The goal was to find, among 12 crystals of space group Im-3m, a crystal with a maximum zone-centre phonon frequency without LO shift of 322.20 cm⁻¹, give or take 9.00 cm⁻¹. Candidates were calculated one by one with PBEsol in VASP.

Earlier calculations had already given the bulk modulus of each candidate, as listed below.

<table>
<tr><th>candidate</th><th>bulk modulus (GPa)</th></tr>
<tr><td>Cs3RbI4</td><td>13.0</td></tr>
<tr><td>Cs3RbF4</td><td>32.2</td></tr>
<tr><td>Al3InNi4</td><td>164.0</td></tr>
<tr><td>Al3Ni4Sn</td><td>166.7</td></tr>
<tr><td>In4Pt</td><td>70.0</td></tr>
<tr><td>Cs3RbCl4</td><td>19.0</td></tr>
<tr><td>K4Br3Cl</td><td>19.3</td></tr>
<tr><td>Cs4Br3Cl</td><td>16.4</td></tr>
<tr><td>Rb4Br3Cl</td><td>17.8</td></tr>
<tr><td>TiAl3Ni4</td><td>174.7</td></tr>
<tr><td>Cs4ZnCl6</td><td>12.3</td></tr>
<tr><td>Cs3RbBr4</td><td>16.0</td></tr>
</table>

Previous calculations on crystals of space group Im-3m had shown a tendency for the maximum zone-centre phonon frequency without LO shift to be higher when the bulk modulus was higher. That tendency guided which candidate came next.

The search began with Cs4Br3Cl, which gave 87.37 cm⁻¹. Too low, and the search moved to a higher bulk modulus, choosing TiAl3Ni4 (174.7 GPa), which gave 352.98 cm⁻¹. The last two points, on a straight line, placed the target at a bulk modulus of about 156.4 GPa. Among those left, Al3InNi4 with 164.0 GPa came closest. Its result was 316.27 cm⁻¹. Al3InNi4 gave 316.27 cm⁻¹, close enough to 322.20 cm⁻¹. In all, three runs were needed.